## Step by step: choosing the thickness of a film with (110) faces for a wanted work function in AlCu (P4/mmm)

Here we want to know what thickness of a film with (110) faces brings the work function of AlCu (P4/mmm) to 4.471 eV, within a tolerance of 0.006 eV. Each step is a calculation with PBEsol using VASP 6.6.1. Keep in mind that runs can only be done at the following settings: 5.9, 7.9, 9.8 and 11.8 Å.

Our first try is at 9.8 Å, and it gives 4.553 eV. That is too high. With only one run, we do not yet know which way to go, so a second run is made at 5.9 Å. It gives 4.431 eV. Since the results at 5.9 Å and 9.8 Å fall on either side of the target, 7.9 Å is a sensible next step. It gives 4.471 eV. This result is close enough to the target of 4.471 eV, and the search stops here after three runs.